Target: an effective hole mass of 0.75 mₑ, within 0.03 mₑ. Candidates: 15 crystals of two elements. Each is calculated in turn with PBE+D3 in VASP.

The band gap of each candidate is known from earlier calculations. The values are listed below.

\begin{tabular}{lrr}
\hline
candidate & structure & band gap (eV) \\
\hline
Na3P & P6\_3/mmc & 0.6 \\
Na2S & antifluorite & 2.6 \\
GaP & zinc blende & 1.6 \\
Mg3P2 & P-3m1 & 1.2 \\
BAs & zinc blende & 1.2 \\
CdS & P6\_3mc & 1.1 \\
SiC & wurtzite & 2.3 \\
CdTe & wurtzite & 0.7 \\
ZnTe & zinc blende & 1.2 \\
AlAs & zinc blende & 1.5 \\
AgCl & rock salt & 0.9 \\
SiSe2 & Ibam & 1.6 \\
Li3P & P6\_3/mmc & 0.6 \\
Na2Se & antifluorite & 2.1 \\
CdSe & wurtzite & 0.6 \\
\hline
\end{tabular}

For crystals of two elements, earlier results link the band gap to the effective hole mass. A larger band gap mostly means a larger effective hole mass. Candidates are chosen accordingly.

Run 1: AgCl. Result: 0.69 mₑ. Too low. The next pick is CdS, whose band gap is larger, at 1.1 eV. It gives 0.31 mₑ. With CdS, the value moved the wrong way. So the band gap alone does not decide the outcome. Since the value is too low, Na2Se follows. Its band gap of 2.1 eV is larger. The calculation gives 0.76 mₑ. The condition is fulfilled by this crystal. No further candidates are examined.